The target is a formation energy of -1.9204 eV/atom, with a tolerance of 0.1000 eV/atom. The candidates are 11 crystals of space group I4mm. The formation energy comes from PBE calculations in VASP, one crystal at a time. The table lists the mean nearest-neighbour distance of each candidate, taken from earlier calculations.

```
candidate,mean nearest-neighbour distance (Å)
Cs2InBiBrCl5,2.99
BaSrTi2O6,2.08
MgPb4Se4S,2.86
CoNiMo,2.53
SmCuBiO4,2.17
BaCu2PCl,2.63
Sr2CaTi2O7,2.10
ScAlInN3,2.09
BaSrIrO4,2.19
Sr3TiMoO7,2.13
NbWO5,1.89
```

Among crystals of space group I4mm, those with a larger mean nearest-neighbour distance mostly have a higher formation energy. The search uses this as a guide.

Starting with Sr2CaTi2O7 gives -3.1073 eV/atom. Too low. CoNiMo is chosen next for its larger mean nearest-neighbour distance of 2.53 Å. The result is 0.0601 eV/atom. A straight line through the last two results puts the target at a mean nearest-neighbour distance of about 2.26 Å. Of the candidates left, BaSrIrO4 comes nearest, with 2.19 Å. It gives -1.8949 eV/atom. That is close enough to -1.9204 eV/atom. This crystal is the one looked for.